The aim of this search is to find which of 11 crystals that contain rhodium has a transverse speed of sound of 3.5 km/s, within 0.1 km/s. The transverse speed of sound is calculated for one candidate at a time with r2SCAN in GPAW. The table below records the volume per atom of the candidates, taken from earlier calculations.

| candidate | structure | volume per atom (Å³) |
|---|---|---|
| Rh2As | antifluorite | 15.573 |
| Rh7W | Fm-3m | 14.101 |
| Rh2Bi | antifluorite | 19.701 |
| LiIn2Rh | Heusler | 16.954 |
| Rh3Pb2Te2 | R-3m | 22.080 |
| AlRh | CsCl type | 13.364 |
| LiSc2Rh | Heusler | 17.617 |
| LiScRhSb | F-43m | 16.553 |
| BaRh2 | cubic Laves | 20.678 |
| Rh2Sb | antifluorite | 18.115 |
| ZnRh | CsCl type | 13.494 |

For crystals that contain rhodium, a larger volume per atom has mostly been accompanied by a lower transverse speed of sound in earlier results. This relation is used to direct the search.

The search started from LiIn2Rh, for which the calculated transverse speed of sound is 2.2 km/s. The result lies below the target. Accordingly, AlRh was selected, whose volume per atom of 13.364 Å³ is smaller. Its calculation yielded 3.5 km/s. This identifies the crystal sought, and no further candidates need to be examined.